Using PBE+D3(BJ) in GPAW 26.7.0, we calculate the band gap of 15 crystals of three elements one by one until we find a band gap of 2.33 eV within 0.10 eV. Each crystal structure was first relaxed with PBE, and the calculations started from these geometries.

For each candidate we already have the mean atomic mass, which is shown here.

| candidate | mean atomic mass (u) |
|---|---|
| KAu4Sn2 (I4/mcm) | 152.06 |
| Si5GeN8 (Pm) | 23.22 |
| CuSbS2 (Pnma) | 62.36 |
| Cd2AsCl (R-3m) | 83.80 |
| Si3GeO8 (C2/m) | 23.74 |
| Cs2PbCl6 (Fm-3m) | 76.19 |
| SrIn2S4 (Cccm) | 63.64 |
| AlBiO4 (P3_121) | 49.99 |
| AlAgSe2 (I-42d) | 73.20 |
| AlGa3S6 (Cm) | 42.85 |
| ZnBi2S4 (I-42d) | 87.37 |
| GaAlP2 (R3m) | 39.66 |
| In7CCl12 (R-3) | 62.06 |
| Na2SO (P31m) | 23.51 |
| AlGa2N3 (P3m1) | 34.74 |

Previous results for crystals of three elements indicate that the band gap is mostly smaller when the mean atomic mass is higher. That helps us choose among the candidates.

Starting with Cs2PbCl6, we find a band gap of 1.43 eV. With the value too low, the next choice is AlBiO4, which has a lower mean atomic mass of 49.99 u and gives 1.27 eV. Here the trend breaks down: AlBiO4 ends up further from the target. We keep in mind that the mean atomic mass is only a rough guide and continue. As the value falls short of the target, the next candidate is chosen with a lower mean atomic mass. This is Si5GeN8 (23.22 u), which yields 3.89 eV. From the last two results, a linear estimate gives a mean atomic mass of about 39.16 u. Among the crystals not yet calculated, GaAlP2 is closest with 39.66 u. Its result is 1.63 eV. A straight line through the last two results puts the target at a mean atomic mass of about 34.57 u. Of the crystals left, AlGa2N3 comes nearest (34.74 u), and it gives 2.29 eV. This crystal matches the target of 2.33 eV, and the search ends after five runs.